Picking out one of the crystals that contain tungsten by its longitudinal speed of sound

Let's find which of 14 crystals that contain tungsten reaches a longitudinal speed of sound of 6.80 km/s, within 0.09 km/s. The longitudinal speed of sound of each candidate comes from PET-OMat-S in UPET 0.3.1, one at a time. Earlier calculations give us the volume per atom for each candidate. They are collected here:

```json
[
  {"candidate": "TaW2Si6 (C2/m)", "volume per atom (Å³)": 14.03},
  {"candidate": "TiNi4W (F-43m)", "volume per atom (Å³)": 12.34},
  {"candidate": "CrOsW2O12 (Imm2)", "volume per atom (Å³)": 13.95},
  {"candidate": "W2MoSi4Ge2 (Fmm2)", "volume per atom (Å³)": 14.22},
  {"candidate": "Rh2WMo (P4/mmm)", "volume per atom (Å³)": 14.85},
  {"candidate": "NbW2CN2 (P-6m2)", "volume per atom (Å³)": 10.68},
  {"candidate": "NbAl10W (P312)", "volume per atom (Å³)": 15.83},
  {"candidate": "Ta2Nb2WMoC3N3 (Cm)", "volume per atom (Å³)": 10.73},
  {"candidate": "Re7W (Pmmm)", "volume per atom (Å³)": 15.26},
  {"candidate": "TiIn6W (C2/m)", "volume per atom (Å³)": 21.10},
  {"candidate": "WSnO5 (Cc)", "volume per atom (Å³)": 12.64},
  {"candidate": "WSi4C5 (R3m)", "volume per atom (Å³)": 10.98},
  {"candidate": "TiRh2W (P4/mmm)", "volume per atom (Å³)": 14.91},
  {"candidate": "HfWN2 (P-3m1)", "volume per atom (Å³)": 11.00}
]
```

Among crystals that contain tungsten, a larger volume per atom has mostly gone with a lower longitudinal speed of sound in earlier results, so we can use the volume per atom as a guide.

1. Let's begin with TiIn6W. Its longitudinal speed of sound is 3.63 km/s.
2. Too low. We go to a smaller volume per atom and take CrOsW2O12, whose volume per atom is 13.95 Å³. That gives 6.80 km/s.

That meets the target of 6.80 km/s within the tolerance, so this crystal is the answer. The search took two runs.